A search among crystals of space group Fm-3m that contain tin for a given bulk modulus

The aim of this search is to find which of 12 crystals of space group Fm-3m that contain tin has a bulk modulus of 141.9 GPa, within 6.0 GPa. The bulk modulus is calculated for one candidate at a time with PBE in VASP 6.6.1.

Earlier calculations provide the formation energy for every candidate, as set out in the following table.

| candidate | formation energy (eV/atom) |
|---|---|
| Rb2SnBr6 | -1.3068 |
| Fe3Sn | 0.0759 |
| SrTi2SnO6 | -2.6874 |
| Cs2SnCl6 | -1.5564 |
| Ba2TiSnO6 | -2.6362 |
| TiSnPb2O6 | -1.8325 |
| BaCaSn2O6 | -2.1250 |
| Ba2SnPbO6 | -1.9154 |
| Sr6SnPbO2 | -1.4876 |
| Cs2SnI6 | -1.0515 |
| LiLaSn2O6 | -1.9588 |
| Sr2TiSnO6 | -2.6763 |

The choice among the candidates draws on earlier results for crystals of space group Fm-3m that contain tin, in which those with a higher formation energy mostly have a lower bulk modulus.

The first candidate is SrTi2SnO6, whose bulk modulus comes out as 171.7 GPa. As the value is too high, the search moved to a higher formation energy, taking BaCaSn2O6 (-2.1250 eV/atom). The outcome was 141.3 GPa. This crystal is therefore the one sought, and the search is concluded after two runs.